MgCdF4 (Cmmm): in-plane stress against biaxial strain in the (010) plane

At which biaxial strain in the (010) plane does the in-plane stress of MgCdF4 (Cmmm) reach 3.464 GPa, within 0.700 GPa? Calculations with PBE in VASP answer this. We can run at -3, -1.5, +1.5 and +3 %. No other settings are possible.

The search begins with a run at −3 %, which gives −8.035 GPa. The current value is too low. The next setting follows from physics, because more stretching needs more tensile stress. We choose −1.5 %. It yields −3.695 GPa.

A straight line through the two latest points suggests +1.0 %. Running at +1.5 %, as close as the settings allow, gives 3.142 GPa. This result meets the target. The search stops after three runs.